Band gap across a set of crystals of 5 elements

This section looks for a band gap of 0.765 eV, to within 0.100 eV, among 12 crystals of 5 elements. The band gap of each candidate is computed separately with BLYP in Quantum ESPRESSO 7.5. Before these calculations, all structures had been relaxed with PBE. For all candidates, the mean atomic mass is known in advance:

```
candidate       structure  mean atomic mass (u)
Ti2PdPtSiGe          Pmm2                    83
Mn4FeCo4Ni4Cu3       I4mm                    59
RbSrLaTeO6          F-43m                    54
Al2GaB3P3N3          P31m                    24
ScAlGaInO6             R3                    35
Na2BiSbTeS3            Cm                    75
KSrHfBiO6           F-43m                    61
Ti2TaNbSi2Ge2        Pmm2                    71
RbKLa2Sn4O12       I4/mmm                    53
Ti2PdPtSiGe         P-4m2                    83
Li3AlMo2As2O14        P-1                    28
Mg2TlHgPt2Si2        P3m1                   112
```

The choice is guided by earlier results for crystals of 5 elements, in which a higher mean atomic mass mostly coincides with a smaller band gap. For the first candidate, RbSrLaTeO6, the band gap comes out as 3.033 eV. Above the target, the search moves to a higher mean atomic mass and takes Mg2TlHgPt2Si2 (112 u). This gives 0.000 eV. The result falls short of the target. The next candidate therefore has a lower mean atomic mass: Ti2PdPtSiGe (Pmm2) (83 u), which gives 0.828 eV. The crystal matches the target value 0.765 eV within the tolerance, which ends the search.